Screening crystals of space group Pmm2 for a target bulk modulus

The question was which of 12 crystals of space group Pmm2 had a bulk modulus of 102.8 GPa, within 7.0 GPa. I calculated the bulk modulus for one candidate at a time with PBEsol in VASP 6.6.1. Earlier calculations had given the volume per atom for every candidate, listed below.

\begin{tabular}{lr}
\hline
candidate & volume per atom (Å³) \\
\hline
MgZnHg2Te4 & 32.56 \\
Al2Ga2BiSb3 & 29.63 \\
BAsC2 & 9.17 \\
AlGaIn2Sb2As2 & 28.45 \\
Ta2WMoC4 & 10.78 \\
Al3GaSb2As2 & 25.90 \\
Al3BSb2As2 & 23.30 \\
GaBSbAs & 20.29 \\
Hg4Te3S & 32.13 \\
ZnAg6Sn & 17.06 \\
CaHgAsI & 38.53 \\
TaNbP2 & 15.50 \\
\hline
\end{tabular}

In earlier results for crystals of space group Pmm2, the bulk modulus was mostly lower when the volume per atom was larger, which I used to pick the next candidate. The first candidate was TaNbP2, and its bulk modulus came out as 210.7 GPa. Too high, so I moved to a larger volume per atom and tried Al3GaSb2As2, whose volume per atom is 25.90 Å³. The result was 61.2 GPa. The last two points, on a straight line, pointed to a volume per atom of about 23.01 Å³. Among the remaining crystals, Al3BSb2As2 with 23.30 Å³ was closest. It gave 69.7 GPa. That was too low, so I took a crystal with a smaller volume per atom next: GaBSbAs, with a volume per atom of 20.29 Å³. It gave 81.0 GPa. A straight line through the last two results put the target at a volume per atom of about 14.48 Å³. Of the crystals left, ZnAg6Sn came nearest (17.06 Å³), and it gave 107.1 GPa. That matched the target of 102.8 GPa within the tolerance, which made this crystal the answer.